At what pressure does GaAs (Pa-3) have a density of 5.70 g/cm³, within 0.03 g/cm³? Calculations with GFN1-xTB in tblite answer this. Calculations are available only at the following settings: 0, 1.5, 3 and 6 GPa.

The first run, at 0 GPa, gives 5.44 g/cm³.

The value so far is too low. Since pressure raises the density, the next setting is 1.5 GPa, on the side this points to. It gives 5.58 g/cm³.

Drawing a straight line through the two latest results puts the target near 2.8 GPa. At 3 GPa, the nearest setting, the result is 5.71 g/cm³.

Here the result is close enough to 5.70 g/cm³ to fall within the tolerance, which ends the search.